### A search of crystals of four elements for a prescribed formation energy

The question considered here is which of 10 crystals of four elements has a formation energy of -1.752 eV/atom, within 0.060 eV/atom. The formation energy is calculated for one candidate at a time with PBE in the unnamed code. Known in advance for all candidates is the mean atomic mass, as listed here:

| candidate | structure | mean atomic mass (u) |
|---|---|---|
| La2Ga5In5Co | I-4m2 | 96.9 |
| MgZnSn2O6 | R3 | 42.3 |
| SrAg4PbO4 | C2 | 79.0 |
| NiPdPt2Si4 | Pm | 83.5 |
| Li6WSiSe8 | P-42m | 55.3 |
| Ba2TiPbO6 | Fm-3m | 62.6 |
| Al2Ga2InP5 | Imm2 | 46.3 |
| FeNi3PtRu3 | P-4m2 | 91.3 |
| RbMg2AsSe | I-4m2 | 57.6 |
| NiPd2PtSi4 | Pm | 72.4 |

Among crystals of four elements, a higher mean atomic mass has generally gone together with a higher formation energy in earlier results, and the search makes use of this.

The first calculation concerns SrAg4PbO4, and the result is -0.847 eV/atom. The value lies above the target. The search therefore turns to Li6WSiSe8, whose mean atomic mass of 55.3 u is lower, and obtains -0.837 eV/atom. The result for Li6WSiSe8 moved away from the target, contrary to the rule of thumb. The mean atomic mass is therefore not the only factor, and the search continues. A lower mean atomic mass is called for, as the last value was too high. For MgZnSn2O6, with a mean atomic mass of 42.3 u, the calculation gives -1.769 eV/atom. Since this result is within the tolerance, the crystal in question is the one looked for.